For Li2TiWO6 (R3), the pressure is sought at which the lattice parameter a equals 5.003 Å to within 0.005 Å. The runs use PBEsol in VASP. Calculations can be done at 0, 3, 6 and 9 GPa and at no other setting.

The first run, at 0 GPa, gives 5.069 Å. It is known that pressure usually shortens the lattice parameters. With the current value too high, the search continues at 6 GPa, which yields 5.003 Å. The result lies close enough to 5.003 Å, so the search stops after two runs.